## Looking through crystals of space group Pmmm that contain indium for a crystal with a given mean nearest-neighbour distance

Among 16 crystals of space group Pmmm that contain indium, we look for a mean nearest-neighbour distance of 2.9368 Å, give or take 0.0500 Å. The candidates are calculated one after another using PET-OMat-S in UPET.

The candidates and their mean atomic mass, which is known in advance, are as follows.

<table>
<tr><th>candidate</th><th>mean atomic mass (u)</th></tr>
<tr><td>Al2GaInNi4</td><td>59.16</td></tr>
<tr><td>InNi3</td><td>72.72</td></tr>
<tr><td>YScIn2N4</td><td>52.44</td></tr>
<tr><td>ZnInCuSb2</td><td>97.45</td></tr>
<tr><td>Mn3In2Re3C2</td><td>97.71</td></tr>
<tr><td>Sc4AlInIr2</td><td>88.26</td></tr>
<tr><td>YAl2InN4</td><td>39.21</td></tr>
<tr><td>Sc2AlInN4</td><td>35.97</td></tr>
<tr><td>Y3Sc4InN8</td><td>42.09</td></tr>
<tr><td>YSc2InN4</td><td>43.71</td></tr>
<tr><td>Na2In3Sn2Pb</td><td>104.38</td></tr>
<tr><td>Na2In3SnPb2</td><td>115.44</td></tr>
<tr><td>Zn2GaInNi4</td><td>68.76</td></tr>
<tr><td>AlGa2In</td><td>70.31</td></tr>
<tr><td>Sc2GaInN4</td><td>41.31</td></tr>
<tr><td>InAu2Pd</td><td>153.79</td></tr>
</table>

For crystals of space group Pmmm that contain indium, earlier results suggest a simple guide: a higher mean atomic mass usually comes with a larger mean nearest-neighbour distance.

The search begins with YAl2InN4, which gives 2.2413 Å.

The value falls short, so we look for a higher mean atomic mass. Mn3In2Re3C2 has 97.71 u and gives 2.1891 Å.

With Mn3In2Re3C2, the result went the wrong way, so the mean atomic mass clearly is not the whole story. We keep searching. With the result below the target, the next choice is InAu2Pd, which has a higher mean atomic mass of 153.79 u. Its result is 2.9176 Å.

That lies close enough to 2.9368 Å, so this is the crystal the search was meant to find.